For NbCrN2 (R-3m), we search for the pressure that gives a mean nearest-neighbour distance of 2.0626 Å within 0.0020 Å. The runs use PBEsol in Quantum ESPRESSO. Calculations are available only at 0, 5, 10, 15 and 20 GPa.

A first run at 0 GPa yields 2.0856 Å.
The value so far is too high. Since pressure usually brings the atoms closer together, the next run uses 10 GPa. It gives 2.0634 Å.
The result lies within the tolerance. The search ends after two runs.